**Searching films with (010) faces for a wanted band gap**

To find a band gap of 2.5 eV within 0.1 eV among 14 films with (010) faces, we calculated the candidates one at a time with PBEsol in VASP.

Earlier calculations give the mean nearest-neighbour distance of each candidate, listed below.

| candidate | crystal structure | film | mean nearest-neighbour distance (Å) |
|---|---|---|---|
| LiLa2TaO6(010) | P2_1/c | 5.8 Å | 1.999 |
| WMo4(010) | Fmmm | 6.7 Å | 2.654 |
| Ga4Sb2AsP(010) | Cm | 4.1 Å | 2.406 |
| AlInP2(010) | Pmc2_1 | 6.9 Å | 2.413 |
| Al2Ga2SbAsP2(010) | Cm | 10.0 Å | 2.394 |
| NbW4(010) | Fmmm | 4.5 Å | 2.595 |
| HfO2(010) | – | 8 Å, Hf at the surface | 2.001 |
| TiSiGe(010) | Fdd2 | 4.3 Å | 2.482 |
| BiSbTe2S(010) | Cm | 8.4 Å | 2.698 |
| VMo3(010) | Cmmm | 6.6 Å | 2.610 |
| ScAlIn2N4(010) | – | 9 Å, Al at the surface | 2.163 |
| Ag3NO3(010) | – | 9 Å, N at the surface | 1.997 |
| SrCaSn(010) | Pnma | 5.1 Å | 3.211 |
| CaCd2C3N6(010) | C2/m | 10.7 Å | 1.500 |

Among films with (010) faces, a larger mean nearest-neighbour distance has mostly gone with a smaller band gap in earlier results, and the search uses that as a guide.

First up is VMo3(010). Its band gap comes out at 0.0 eV.

Since that is too low, we pick Ag3NO3(010), whose mean nearest-neighbour distance is smaller at 1.997 Å. Its result is 0.0 eV.

The result is below the target, so the next candidate should have a smaller mean nearest-neighbour distance. CaCd2C3N6(010), with 1.500 Å, comes out at 2.6 eV.

This is the crystal the search was after, found after three runs.